### Fermi velocity of CuPd2Sn (P4/mmm) as a function of pressure

For CuPd2Sn (P4/mmm), the pressure is varied until the Fermi velocity lies within 0.1 ×10⁵ m/s of 8.3 ×10⁵ m/s. The Fermi velocity at each setting is calculated with HSE06 in the unnamed plane-wave code. Runs are available only at 0, 2, 4 and 6 GPa.

The search starts at 0 GPa, where the value is 8.0 ×10⁵ m/s. With the first run at an end of the range and its result too low, the remaining candidates lie on one side. 2 GPa is run next and gives 8.3 ×10⁵ m/s. The result matches the target of 8.3 ×10⁵ m/s within the tolerance, so the search stops after two runs.